Which of 13 crystals that contain arsenic reaches an estimated Vickers hardness of 3.7 GPa, within 0.1 GPa? We answer this with PET-OMat-S in UPET, calculating one candidate at a time.

The table below shows the bulk modulus of each candidate, as found in earlier calculations.

```
candidate    structure  bulk modulus (GPa)
Ga5SbAs2P2       I-4m2               60.44
AlGa2As2P         P3m1               66.33
In7As5P2           R3m               50.66
GaIn2As2N           Cm               67.90
AlInSbAs          Pmm2               48.98
Ga3InSbAs3        Pmm2               51.27
Ga2BSb2As         Imm2               60.28
In2AsP             R3m               52.72
AlB2AsP2         I-4m2              117.32
Al2InAsN2        I-4m2              109.93
Ga5As4P            R3m               62.71
In4SbAs2P        P-42m               46.12
AlGa3SbAsP2         Pm               61.60
```

This trend holds for crystals that contain arsenic in earlier results: as the bulk modulus gets higher, the estimated Vickers hardness mostly gets higher. It guides which candidate comes next.

The first candidate is Ga2BSb2As, with an estimated Vickers hardness of 5.2 GPa. That is too high, so the next candidate has a lower bulk modulus: In4SbAs2P, at 46.12 GPa. It gives 3.7 GPa. The result falls within the tolerance of the target, so this crystal is the one sought, found after two runs.